We look for a crystal among 12 crystals that contain sodium with a band gap of 2.311 eV. A deviation of up to 0.100 eV is accepted. Each candidate is calculated separately with SIESTA 5.4.2 at the AM05 level. Earlier calculations cover the formation energy of each candidate. The values are collected in this table.

| candidate | structure | formation energy (eV/atom) |
|---|---|---|
| NaGa2AgTe4 | I-4 | −0.37 |
| NaZn | CsCl type | 0.33 |
| Na2Cd3Te4 | P-43m | −0.47 |
| NaLiTaNbS6 | R3 | −1.09 |
| NaCu2Br3 | Cmcm | −0.67 |
| Na3SbS4 | I-43m | −0.77 |
| NaCaLaBr6 | P312 | −2.14 |
| NaSn3 | Cu3Au type | −0.12 |
| NaAl2AgTe4 | I-4 | −0.43 |
| NaPb3 | Cu3Au type | −0.13 |
| NaLi2CuO2 | I4mm | −1.34 |
| Na2GeO3 | Cmc2_1 | −1.76 |

We pick candidates using earlier results for crystals that contain sodium. In that group, a higher formation energy mostly means a smaller band gap. The search begins with NaLiTaNbS6, which gives 1.247 eV. This is too low. So we pick a crystal with a lower formation energy: NaLi2CuO2, at −1.34 eV/atom. It gives 2.261 eV. This crystal meets the target of 2.311 eV within the tolerance. We stop here, after two runs.